### MgZnSe2 (P-6m2): finding the strain along [0001] under uniaxial stress that gives the wanted maximum zone-centre phonon frequency without LO shift

Here we look for a strain along [0001] under uniaxial stress that brings the maximum zone-centre phonon frequency without LO shift of MgZnSe2 (P-6m2) to 325 cm⁻¹. The tolerance is 1 cm⁻¹. The runs use PBEsol in GPAW. Only a fixed set of settings can be run: 0, +1, +2 and +3 %.

The first run, at 0 %, gives 321 cm⁻¹. Since the first setting was at the end of the list and gave a value that is too low, the remaining settings all lie on one side. We take +1 %. The result is 325 cm⁻¹. That falls within the tolerance. We are done after two runs.